The task is to find which of 14 crystals that contain selenium has a maximum instantaneous d-shell moment of 2.16 μB, to within 0.10 μB. We work through the candidates one by one. The calculations use PBEsol+DMFT in w2dynamics. Before these calculations, the structures had been relaxed with a different method, r2SCAN. The DMFT results are for the paramagnetic state at 600 K. The following table gives the maximum lasting d-shell moment of every candidate, taken from earlier calculations.

```
candidate	max. lasting moment of a d shell (μB)
MnCu3Se2S2 (Cmm2)	2.25
FeCu3Se2S2 (Cmm2)	2.32
TiZnCu2Se2S2 (C2)	0.04
Pd3Se2 (R32)	0.03
TiZnCu2Se2S2 (Ama2)	0.37
Ba3CaRu2Se9 (P-3m1)	0.23
Mn3BeSe4 (P-43m)	4.81
Ba2Fe2Se2Br2O (I4/mmm)	3.86
V2Se3 (R-3c)	1.31
TiSe2 (P4_2/mnm)	0.06
Zr2V2SeS7 (Cm)	0.97
Mn2GaAgSe4 (I-42m)	4.80
Ba2Fe2H2Se2O (I4/mmm)	3.82
Ba2Fe2Se2Cl2O (I4/mmm)	3.85
```

Earlier results for crystals that contain selenium show a trend. Those with a larger maximum lasting d-shell moment mostly have a larger maximum instantaneous d-shell moment. I used this to choose the next candidate.

We start with Mn3BeSe4. The result is 4.83 μB. The value is too high, so the next crystal needs a smaller maximum lasting d-shell moment. We try V2Se3 (1.31 μB) and get 2.18 μB. That matches the target of 2.16 μB within the tolerance. The search ends with this crystal.